Using AM05 in VASP 6.6.1, the minimum optical phonon frequency is calculated candidate by candidate until one of the 13 crystals that contain phosphorus comes within 10.0 cm⁻¹ of 318.3 cm⁻¹.

The table below lists the mean nearest-neighbour distance of each candidate, taken from earlier calculations.

```
candidate           mean nearest-neighbour distance (Å)
BPO4 (I-4)                                         1.48
B6P (R-3m)                                         1.76
Al2PN (P3m1)                                       2.02
Al4SbP3 (P-43m)                                    2.43
Ga3CuP2Se2 (P-4m2)                                 2.37
Ga3CuP2S2 (P-4m2)                                  2.31
Al2SbP (R3m)                                       2.45
In4Sb3P (P-43m)                                    2.69
B3PN2 (I-4m2)                                      1.67
InP (wurtzite)                                     2.55
In3Sb2P (Imm2)                                     2.65
HfPN3 (Amm2)                                       1.73
Ga3CuP2Te2 (P-4m2)                                 2.44
```

Guided by earlier results for crystals that contain phosphorus, the search assumes that a larger mean nearest-neighbour distance mostly means a lower minimum optical phonon frequency.

For B3PN2, the first candidate, the result is 348.4 cm⁻¹. Since the value is above the target, a candidate with a larger mean nearest-neighbour distance is chosen: B6P, at 1.76 Å. Its result is 324.4 cm⁻¹. That makes it the crystal sought, and the search stops after two runs.